## Finding the strain along [100] under uniaxial stress at which Na2TaBiO6 (P4/mmm) reaches a chosen uniaxial stress

For Na2TaBiO6 (P4/mmm), the question is what strain along [100] under uniaxial stress gives a uniaxial stress of -5.1 GPa, within 0.7 GPa. Runs at different settings were calculated in MACE with MACE-MPA-0. It should be kept in mind that runs are possible only at -2, -1, +1 and +2 %.

The value at -2 %, the first setting tried, is -6.7 GPa. At this stage the value is too low. Since more stretching needs more tensile stress, the search moved to +1 %, and the calculation there gave 2.8 GPa. Since the target falls between the values at -2 % and +1 %, a run is made at -1 %, which lies in between. This gives -3.1 GPa. In the end, no setting meets the tolerance. The target of -5.1 GPa is bracketed by the neighbouring settings -2 % and -1 %, of which -2 % is closer, giving -6.7 GPa. If the result changes linearly between them, the target would be reached at about -1.6 %.

Below, the runs are shown together in one table, in the same order as they were carried out.

```
strain (%)  uniaxial stress (GPa)
-2                           -6.7
1                             2.8
-1                           -3.1
```